Goal of this workflow: among 14 crystals that contain nitrogen, find one whose effective hole mass is within 0.07 mₑ of 0.42 mₑ. The candidates are calculated one at a time in VASP at the mBJ level. The structures used here were relaxed beforehand with r2SCAN. Earlier calculations give the minimum direct gap of all candidates, collected in the following table.

| candidate | structure | minimum direct gap (eV) |
|---|---|---|
| LaZrNO2 | Pmma | 1.8 |
| ScAl3Ga4N8 | Pm | 3.8 |
| Y3Al4N7 | C2/m | 2.6 |
| Sr6BiSbN2 | Fm-3m | 0.8 |
| Sc3Al2InN6 | Pmm2 | 2.0 |
| Mg3Si2Ge2SnN8 | P1 | 2.6 |
| Sc3Al2GaN6 | Pmm2 | 1.9 |
| YScIn2N4 | P4mm | 1.6 |
| Al2PN | R3m | 0.4 |
| YScGaN3 | P3m1 | 2.6 |
| AlGa4InN6 | P3m1 | 1.9 |
| AgNO3 | R-3c | 2.5 |
| Mg3CdSi2Ge2N8 | P1 | 3.9 |
| YIn4N5 | I4/m | 1.9 |

For crystals that contain nitrogen, earlier calculations suggest that minimum direct gap and effective hole mass tend to rise together. The choice of the next candidate follows this trend. To begin, we calculate AgNO3 and obtain 3.15 mₑ. Too high, so we pick a candidate with a smaller minimum direct gap. Al2PN has 0.4 eV and gives 0.42 mₑ. Since the value is within the tolerance, this is the crystal the search was meant to find.